Locating a target maximum atomic spin moment within crystals that contain silver

Using FLEUR and PBE, the maximum atomic spin moment is calculated for candidates from a set of 12 crystals that contain silver, one at a time, until a value within 0.200 μB of 2.692 μB is found.

Values of density of states near the Fermi level for all candidates are available from earlier calculations and are given in the table.

```
candidate    structure  DOS within 0.2 eV of the Fermi level (states/eV per atom)
AgRu           WC type                                                      1.200
TiAl2Ag        Heusler                                                      0.859
Mn2GaAg4Pb        R-3m                                                      0.363
AgRu              R-3m                                                      1.269
CuAgPtIr          P3m1                                                      1.181
Co3Ag       Cu3Au type                                                      1.138
Ga2Fe3Ag3         Pmmm                                                      0.735
Ni3Ag            Fm-3m                                                      1.517
CoCuAg2            R3m                                                      0.709
Ti3Ag       Cu3Au type                                                      1.856
Mn2GaAg4Si        R-3m                                                      0.333
ZnFeNiAg          Pmm2                                                      0.832
```

Among crystals that contain silver, a higher density of states near the Fermi level has mostly gone with a smaller maximum atomic spin moment in earlier results. The next candidate is chosen on this basis.

Run 1, Ni3Ag: 0.615 μB. The value is too low. TiAl2Ag, with its lower density of states near the Fermi level of 0.859 states/eV per atom, is calculated next and yields 0.541 μB. For TiAl2Ag, the deviation from the target increased, against the expected tendency. This shows that density of states near the Fermi level is not the only factor. The search proceeds. Since the value falls short of the target, the search moves to a lower density of states near the Fermi level. Mn2GaAg4Si, at 0.333 states/eV per atom, gives 3.971 μB. Joining the last two results by a straight line gives a density of states near the Fermi level of about 0.529 states/eV per atom for the target. The closest candidate left is Mn2GaAg4Pb, at 0.363 states/eV per atom, which yields 4.072 μB. Contrary to the guiding assumption, Mn2GaAg4Pb gives a value further from the target. Density of states near the Fermi level alone does not account for the result. Further candidates are calculated. Since the value exceeds the target, the search moves to a higher density of states near the Fermi level. Ga2Fe3Ag3, at 0.735 states/eV per atom, gives 2.635 μB. This crystal meets the criterion, which concludes the search.